Target: volume per atom of Cd2TeSe (R3m) equal to 29.371 Å³ within 0.200 Å³, varying share of Te replaced by S. Method PBEsol, code VASP. Only 0, 33.3, 66.7 and 100 % can be run, and nothing in between.

The initial calculation at 100 % gives 26.480 Å³. Result of the first run is too low, and it was taken at the outermost setting. The search therefore continues on the only side left, with 33.3 %, giving 29.479 Å³. The target was 29.371 Å³, and this result is within the tolerance, which ends the search. For exactly 29.371 Å³, interpolation between the runs gives about 35.7 %.